Candidate by candidate, LDA calculations in GPAW test 11 crystals of space group P-3m1 for a net spin moment per atom within 0.06 μB of 0.49 μB. The structures come from an earlier relaxation with PBEsol. Earlier work has calculated the density of states near the Fermi level for all candidates. The table lists them.

```
candidate  DOS within 0.2 eV of the Fermi level (states/eV per atom)
CaMn2Bi2                                                         1.4
Fe2N                                                             1.1
Ni2Pt                                                            1.7
TiNb2O6                                                          0.7
SrMn2P2                                                          0.8
Ti2CrN3                                                          0.5
CaMn2Sb2                                                         1.1
Ba2TiMoS6                                                        0.5
LaTiAl2O6                                                        0.4
ZnCu2SnO4                                                        0.6
Fe2Pt                                                            1.2
```

In earlier results for crystals of space group P-3m1, candidates whose density of states near the Fermi level is higher mostly have a net spin moment per atom that is larger. This guides which one the search tries.

1. We begin with LaTiAl2O6, which gives 0.10 μB.
2. To raise the value, we try TiNb2O6, with a density of states near the Fermi level of 0.7 states/eV per atom, which is higher. It returns 0.20 μB.
3. The last two results, joined by a straight line, suggest a density of states near the Fermi level of about 1.6 states/eV per atom. Among those left, Ni2Pt (1.7 states/eV per atom) fits best. Its result is 0.51 μB.

With that, the search finds its crystal and ends.